Tuning the volume per atom of ZnHgSeS (Pmm2) by biaxial strain in the (001) plane

This search determines the biaxial strain in the (001) plane that brings the volume per atom of ZnHgSeS (Pmm2) to 23.7 Å³, within 0.1 Å³. Calculations use r2SCAN and are performed in VASP 6.6.1. Runs are available only at the following settings: -3, -1.5, 0, +1.5 and +3 %.

The first run is made at 0 % and gives 24.2 Å³. The current result is too high. It is known that stretching a crystal usually gives it more volume. Accordingly, -3 % is chosen next. Result: 23.7 Å³. The search is terminated: the tolerance is satisfied after two runs.